This entry searches 12 crystals that contain lithium for a band gap of 4.13 eV. A deviation of 0.20 eV is accepted. Each candidate is calculated in turn with PBE+D3(BJ) in CP2K 2026.2.

Each candidate has a formation energy from earlier calculations. These values are collected in the table.

| candidate | structure | formation energy (eV/atom) |
|---|---|---|
| Li2CdGeO4 | C2/m | -1.69 |
| Li7InO4 | Pmmm | -1.50 |
| Rb3LiGe4 | Pnma | -0.26 |
| LiInBi8Te14 | P2/m | -0.32 |
| LiAlH2CO5 | Imma | -1.86 |
| Li3PSe3S | Cm | -0.82 |
| LiBiI4 | C2/m | -1.04 |
| KLi7O4 | P-43m | -1.65 |
| Li6BrClO2 | P4/mmm | -1.94 |
| LiAgTe | half-Heusler | -0.52 |
| LiHO | P4/nmm | -1.61 |
| LiBiO3 | R-3c | -1.23 |

Earlier results for crystals that contain lithium show a trend. Those with a higher formation energy mostly have a smaller band gap. This guides the choice of candidate.

First, Li7InO4 is calculated. It gives 0.00 eV. The value is too low. The search moves to a lower formation energy. For Li6BrClO2, with -1.94 eV/atom, the result is 4.93 eV. If the last two results are joined by a straight line, the target corresponds to a formation energy of roughly -1.87 eV/atom. Among those not yet calculated, LiAlH2CO5 (-1.86 eV/atom) is nearest, and the result is 5.07 eV. The calculation for LiAlH2CO5 did not bring the target closer. Clearly the formation energy does not decide alone. The search continues. Since the result is too high, KLi7O4 is chosen next for its higher formation energy of -1.65 eV/atom. The result is 4.08 eV. This is the crystal sought. The search stops after four runs.